### Setting the volume per atom of TiV2WO8 (P2/m) through the strain along [001] under uniaxial stress

Here is the question. At which strain along [001] under uniaxial stress does the volume per atom of TiV2WO8 (P2/m) reach 11.014 Å³, within 0.010 Å³? We answer it with MACE-MPA-0 calculations in MACE 0.3.16. Nothing between the listed points is computed. The available settings are -3, -1.5, 0, +1.5 and +3 %.

Start with -1.5 %. The value comes out at 11.072 Å³. Right now we are too high. From physics, stretching a crystal usually gives it more volume. So the next run should use -3 %. That run gives 11.014 Å³. This is close enough to 11.014 Å³. We are done, after two runs.